Which of 11 crystals of space group Pc has a bulk modulus of 197 GPa, within 5 GPa? The bulk modulus was calculated for one candidate at a time with SevenNet-l3i5 in SevenNet.

The formation energy of each candidate is known from earlier calculations and is listed in the table below.

```json
[
  {"candidate": "Mg2SiGeN4", "formation energy (eV/atom)": -0.91},
  {"candidate": "ZrSnS4", "formation energy (eV/atom)": -0.79},
  {"candidate": "ZrGeO4", "formation energy (eV/atom)": -2.44},
  {"candidate": "Li2AlGaO4", "formation energy (eV/atom)": -2.39},
  {"candidate": "MgZnPI", "formation energy (eV/atom)": -0.56},
  {"candidate": "AlGa2BAs2N2", "formation energy (eV/atom)": -0.21},
  {"candidate": "CaLi2ZrS4", "formation energy (eV/atom)": -1.59},
  {"candidate": "TiSnS4", "formation energy (eV/atom)": -0.63},
  {"candidate": "ScTaO4", "formation energy (eV/atom)": -3.15},
  {"candidate": "Na2CaZrS4", "formation energy (eV/atom)": -1.54},
  {"candidate": "HfGeO4", "formation energy (eV/atom)": -2.54}
]
```

The selection is guided by earlier results for crystals of space group Pc: in these, a higher formation energy mostly goes with a lower bulk modulus. For ZrGeO4, the first candidate, the calculated bulk modulus is 186 GPa. The next candidate is HfGeO4, selected for its lower formation energy of -2.54 eV/atom, since the previous value was too low. Its result is 197 GPa. This crystal meets the target within the tolerance and is the one sought.